## Selection from crystals of space group P2_1/m that contain oxygen by band gap

A crystal with a band gap of 4.29 eV, within 0.20 eV, was sought among 8 crystals of space group P2_1/m that contain oxygen. The band gap was calculated for one candidate after another with PBE in VASP. From earlier calculations, the following values of mean nearest-neighbour distance are available for the candidates:

| candidate | mean nearest-neighbour distance (Å) |
|---|---|
| Li4H3IO3 | 1.495 |
| ZrHfO4 | 2.069 |
| Ni2TeO | 2.186 |
| Li4H3ClO3 | 1.460 |
| Li4H3BrO3 | 1.475 |
| ReMoO6 | 1.846 |
| Y2TiMnO6 | 2.046 |
| BSbO3 | 1.505 |

Among crystals of space group P2_1/m that contain oxygen, earlier results indicate that the band gap is mostly smaller where the mean nearest-neighbour distance is larger. This served as a guide in the search.

The search was started with ReMoO6, which gave 0.00 eV. Too low a result was obtained, and the next candidate, Li4H3ClO3, was picked for its smaller mean nearest-neighbour distance of 1.460 Å. Its result is 4.69 eV. By a linear estimate through the last two results, the target lies at a mean nearest-neighbour distance of about 1.493 Å. Among the remaining candidates, Li4H3IO3 is closest, at 1.495 Å, and gave 4.36 eV. This crystal is therefore the one that was looked for, and the search was ended there.